Target: a density of 4.93 g/cm³, within 0.40 g/cm³, among 12 crystals that contain titanium. Each candidate is calculated separately with PBEsol in CP2K 2026.2.

Known mean atomic mass for all candidates:

| candidate | mean atomic mass (u) |
|---|---|
| Sr2TiPbO6 (P4mm) | 52.63 |
| TiAlPt2 (P4/mmm) | 116.25 |
| HfTiPb2O6 (P4/mmm) | 73.68 |
| Hf3TiN4 (Pm-3m) | 79.92 |
| TiNi3Ru3W (Pmm2) | 88.87 |
| MgTiO3 (R-3) | 24.03 |
| TiNbPb2O6 (P4/mmm) | 65.12 |
| TiO2 (P6_222) | 26.62 |
| TiN (Cm) | 30.94 |
| Zr3TiRe8 (P3m1) | 150.93 |
| Ti3NbSi2Ge2 (Pmmm) | 54.74 |
| RbLaTiO4 (I4mm) | 48.03 |

Past results on crystals that contain titanium point one way. A higher mean atomic mass usually comes with a higher density, and that helps decide what to try.

The first run is for Hf3TiN4: 12.16 g/cm³. Too high. Going to a lower mean atomic mass, I picked MgTiO3 (24.03 u), which gives 3.83 g/cm³. A straight line through the last two results puts the target at a mean atomic mass of about 31.41 u. Among the remaining candidates, TiN comes nearest, at 30.94 u. It gives 4.97 g/cm³. That is the one. Finished after three runs.